We search 13 crystals of four elements for a longitudinal speed of sound of 4.205 km/s within 0.200 km/s, computing one candidate at a time with PBEsol in the unnamed code. Earlier calculations give the volume per atom for every candidate. We collect these values in the following table.

| candidate | volume per atom (Å³) |
|---|---|
| TaNbV2O10 (Pm) | 12.9 |
| Sc4Pd3PtSb4 (P-43m) | 20.8 |
| SiGe4SnN8 (Pm) | 12.6 |
| Al3Sb5As4P4 (P1) | 24.3 |
| ZrNb3CN3 (Amm2) | 11.0 |
| Sc3Ga2InN6 (C2/m) | 10.8 |
| HfNb2Mo3N6 (P-62m) | 10.4 |
| BaNa2SiS4 (I-42m) | 24.0 |
| Si4GeSnN8 (Pm) | 11.7 |
| BaCaSn2O6 (P4/mmm) | 13.5 |
| Al4GeSb2Se (I-42m) | 26.4 |
| Zr3HfCN3 (Pm-3m) | 11.9 |
| NbAlMoC (P-6m2) | 13.7 |

The choice follows a trend from earlier results for crystals of four elements. Where the volume per atom is larger, the longitudinal speed of sound is mostly lower. For Zr3HfCN3, the first candidate, you obtain 7.500 km/s. The result lies above the target. You move to a larger volume per atom and pick BaNa2SiS4 (24.0 Å³), which yields 4.096 km/s. The value is close enough to 4.205 km/s, so this crystal is the answer.